At which biaxial strain in the (0001) plane does the mean nearest-neighbour distance of WN (WC type) come to 2.1970 Å, within 0.0008 Å? I settle this with PET-MAD-S 1.6 calculations in UPET 0.3.1. The set of settings I can compute is fixed to 0, +1, +2 and +3 %, and no other setting can be checked.

I start at 0 %. The result is 2.1872 Å. So far the value is too low. It is known that stretching a crystal usually moves its atoms apart. I therefore choose +2 % as the next setting and obtain 2.1970 Å. With this the target is met, and I close the search after two runs.